For BP (wurtzite), a band gap of 1.629 eV is wanted, with a tolerance of 0.008 eV. The pressure is changed from run to run, and the band gap is calculated each time with HSE06 in VASP. The structures were not relaxed in these calculations. They had already been relaxed with PBEsol. It should be kept in mind that runs are possible at 0, 1.5, 3 and 6 GPa and at no other settings.

To begin with, a calculation is made at 0 GPa. It gives 1.677 eV.

The first run was made at an end of the range, and the value obtained was too high. Only the settings on one side therefore remain, so 1.5 GPa is tried next. It gives 1.633 eV.

The target is therefore met within the tolerance, and the search ends here after two runs.